**Which biaxial strain in its plane brings the work function of TiTaTe2S2 (single layer) to its target value**

Using PBEsol in Quantum ESPRESSO, we searched for the biaxial strain in its plane that brings the work function of TiTaTe2S2 (single layer) to 4.65 eV, with a tolerance of 0.01 eV. Only the settings -2, -1, 0, +1 and +2 % were available for runs, and no values between them have been computed.

We began at 0 % and obtained 4.69 eV.
Since the value was above the target and one run alone gave no indication of direction, we tried −1 % next and obtained 4.65 eV.
The result matches the target of 4.65 eV within the tolerance, and with two runs made the search was finished.